Candidate search for a specified formation energy among crystals of space group P2/m

Calculations with PBE in SIESTA 5.4.2 were run on one candidate at a time to find which of 12 crystals of space group P2/m had a formation energy of -1.0905 eV/atom, within 0.0500 eV/atom.

The following values of volume per atom, one per candidate, came from earlier calculations.

| candidate | volume per atom (Å³) |
|---|---|
| NiAu3Sn4 | 22.3 |
| Fe2NiPt | 12.8 |
| In3Ni4Ag3 | 17.5 |
| Al3CoNi2 | 12.0 |
| CoPtRu2Si8 | 15.0 |
| Al3Pt | 16.7 |
| TiTa2VO8 | 11.4 |
| ScCrMo2 | 15.8 |
| CoPdRu2Si8 | 15.0 |
| Ba2Mg3Zr2Co2 | 25.3 |
| CoNiRu2Si8 | 14.2 |
| GaCd4CuO6 | 12.3 |

For crystals of space group P2/m, earlier results indicated that formation energy mostly rose with volume per atom, with a larger volume per atom giving a higher formation energy. Candidates were chosen accordingly.

Starting with CoPtRu2Si8, the result was -0.3505 eV/atom. Being too high, the value called for a crystal with a smaller volume per atom. Al3CoNi2, at 12.0 Å³, was chosen and gave -0.6201 eV/atom. Since the last result exceeded the target, TiTa2VO8 was tried next, as its volume per atom of 11.4 Å³ was smaller. It gave -2.7733 eV/atom. The search ended without a match. Based on the results so far and the rule that guided the search, the wanted crystal was expected to have a volume per atom between 11.4 Å³ and 12.0 Å³, but none of the untried candidates fell in that range. The closest result was that of Al3CoNi2, at -0.6201 eV/atom.